**Finding the pressure that gives AlIn3As3P (Pm) a chosen volume per atom**

We asked at which pressure the volume per atom of AlIn3As3P (Pm) reaches 25.3 Å³, to within 0.1 Å³, and answered this with PBE calculations in VASP 6.6.1. The setting can take only the values 0, 1.5, 3, 4.5 and 6 GPa, and no other values were available for the calculations.

Starting at 1.5 GPa, we obtain 26.4 Å³. At this point the value is too high. It is known that pressure lowers the volume per atom. Following this, we chose 4.5 GPa, which gives 25.3 Å³. This is within the tolerance, so the search is complete.